### Locating a target volume per atom for Al2GaInP4 (P-42m) by varying the strain along [001] under uniaxial stress

At what strain along [001] under uniaxial stress does the volume per atom of Al2GaInP4 (P-42m) come to 21.89 Å³, within a tolerance of 0.02 Å³? This is settled by calculations at the PBE level in VASP 6.6.1. Calculations are, however, available only at -3.6, -2.4, -1.2 and 0 %, so the answer must be drawn from these settings alone.

The first run, at -1.2 %, gives 22.03 Å³. -3.6 % is the setting taken next. The reasoning is straightforward: the value is at present too high, and stretching a crystal usually gives it more volume. At -3.6 % the calculation gives 21.85 Å³.

Since -3.6 % and -1.2 % bracket the target, -2.4 %, lying between them, is tried next and yields 21.94 Å³. Thus no available setting reproduces the target of 21.89 Å³ to within the tolerance. It lies between the values obtained for the adjacent settings -3.6 % and -2.4 %. The closer is -3.6 %, with 21.85 Å³, and interpolating in a straight line between the two gives about -3.1 %.